Which of the crystals of space group R-3m has the wanted minimum direct gap

Which of 12 crystals of space group R-3m has a minimum direct gap of 2.998 eV, within 0.200 eV? The minimum direct gap is calculated with rSCAN in GPAW, one candidate at a time. For all candidates the mean atomic mass is known beforehand. The table below gives it.

```
candidate  mean atomic mass (u)
NaScF4                    23.99
ScAgF4                    38.14
NaInSe2                   73.94
LaAlH6                    21.49
GaP                       50.35
CsLaCl4                   68.94
KInS2                     54.51
GaAs                      72.32
KLuS2                     69.55
NaSbSe2                   75.67
LiScF4                    21.31
KYS2                      48.03
```

To choose among the candidates, we use what earlier results for crystals of space group R-3m show: a higher mean atomic mass mostly comes with a smaller minimum direct gap. We begin with KInS2. Its minimum direct gap comes out as 2.668 eV. Because this is too low, we try GaP, which has a lower mean atomic mass (50.35 u), and obtain 1.550 eV. The rule of thumb fails for GaP, whose result lies further from the target. Something besides the mean atomic mass plays a part, and the search continues. Since the result lies below the target, we turn to a crystal with a lower mean atomic mass. This is ScAgF4, at 38.14 u, and it gives 2.975 eV. This crystal meets the target of 2.998 eV, and the search stops after three runs.